This entry searches 10 crystals that contain tantalum for an effective hole mass of 0.6 mₑ within 0.1 mₑ. Each candidate is calculated in turn with r2SCAN in VASP. Before these calculations, all structures had been relaxed with PBE.

Earlier calculations give the band gap of each candidate, listed below.

```
candidate    structure  band gap (eV)
ScTaO4          I4_1md          3.625
MgTa2SnO8         Amm2          2.623
Na2TaNbO6         P4/m          2.333
LuTa2BiSe8          Cm          0.713
TaInO4            P2/c          4.044
Li3TaTe4O12         P1          3.409
TaSi2BiO8        I-4m2          2.010
TaAg2SbO6          R-3          2.055
NaLiTa2Se6          R3          0.848
LuTaO4           I-4m2          3.064
```

Earlier results for crystals that contain tantalum show that those with a larger band gap mostly have a larger effective hole mass. This trend guides the choice of candidates, and it applies only to crystals that contain tantalum.

First candidate: Na2TaNbO6, giving 1.6 mₑ. The next candidate, NaLiTa2Se6, has a smaller band gap of 0.848 eV and gives 0.6 mₑ. The search stops here, since this crystal meets the target. Total: two runs.